**Crystals that contain lead: looking for a chosen formation energy**

Which of 12 crystals that contain lead has a formation energy of −1.69 eV/atom, within 0.10 eV/atom? We calculate the formation energy one candidate at a time with SCAN in VASP.

Below is the volume per atom of each candidate, as found in earlier calculations.

```
candidate            volume per atom (Å³)
NbSi2Sn2PbC2 (Pm)                    18.5
Cs2Pb2I5Br (I4/mmm)                  48.5
PbS2 (I4/mcm)                        23.5
BaWMoPbO8 (I-4)                      15.6
Pb8TeSeS6 (R-3m)                     27.5
HfTiPb2O6 (Fm-3m)                    12.9
GeSn2Pb3 (Imm2)                      35.8
ZnPbTe2 (P-4m2)                      36.5
SiGePbO6 (P2)                        17.6
HfSnPb2O6 (Fm-3m)                    13.6
Mg3PbSe4 (Pm-3m)                     23.1
Ge5SnPb4 (I-4m2)                     31.2
```

To pick the next candidate, it helps that in earlier results for crystals that contain lead, those with a larger volume per atom mostly had a higher formation energy.

To start, we calculate HfSnPb2O6 and get −2.23 eV/atom. Too low a value calls for a larger volume per atom. The candidate NbSi2Sn2PbC2, with 18.5 Å³, is calculated next and gives 0.25 eV/atom. A linear estimate based on the last two results gives a volume per atom of roughly 14.7 Å³. Among those left, BaWMoPbO8 is closest at 15.6 Å³. Its result is −2.44 eV/atom. Drawing a straight line through the last two points, the target should sit at a volume per atom near 16.4 Å³. The closest remaining candidate is SiGePbO6 at 17.6 Å³, which gives −1.70 eV/atom. That matches the target of −1.69 eV/atom, and the search ends after four runs.